# The mean nearest-neighbour distance of BN (P6_3/mmc) as a function of strain along [11-20] under uniaxial stress

Calculations with rev-vdW-DF2 in VASP serve to establish the strain along [11-20] under uniaxial stress at which BN (P6_3/mmc) attains a mean nearest-neighbour distance of 1.441 Å, within 0.001 Å. The available runs are restricted to the settings -3, -2, -1 and 0 %.

The search starts at 0 %, where the result is 1.449 Å.

It is known that stretching a crystal usually moves its atoms apart. With the present value too high, the appropriate next setting is −1 %, and it gives 1.441 Å.

This lies within the tolerance, and the search is complete after two runs.